**Target band gap among crystals that contain caesium**

This section searches 11 crystals that contain caesium for a band gap of 8.250 eV ± 0.200 eV. Calculations use HSE06@PBE in GPAW, one candidate at a time. Input structures: relaxed with PBE. Mean atomic mass of the candidates, known in advance:

| candidate | structure | mean atomic mass (u) |
|---|---|---|
| CsSrF3 | cubic perovskite | 55.5 |
| Cs3RbBr2Cl2 | I4/mmm | 89.4 |
| CsRbLu2Se4 | P1 | 110.5 |
| CsRbLi4I6 | C2/m | 84.0 |
| CsK3Br4 | Im-3m | 71.2 |
| CsLiNb2O6 | R3 | 42.2 |
| Cs2SnI4Br2 | I4/mmm | 116.9 |
| Cs2NaYF6 | Fm-3m | 49.2 |
| CsLiI2 | P-3m1 | 98.4 |
| CsNbO3 | Amm2 | 54.8 |
| CsTlAs2F12 | P-1 | 44.7 |

The choice of the next candidate follows a trend seen in earlier results for crystals that contain caesium: a higher mean atomic mass mostly comes with a smaller band gap.

Candidate 1: Cs2NaYF6, result 9.031 eV.

Too high. Next candidate with a higher mean atomic mass: CsSrF3 (55.5 u), result 8.284 eV.

The result matches 8.250 eV, so this crystal is the one sought. The search ends after two runs.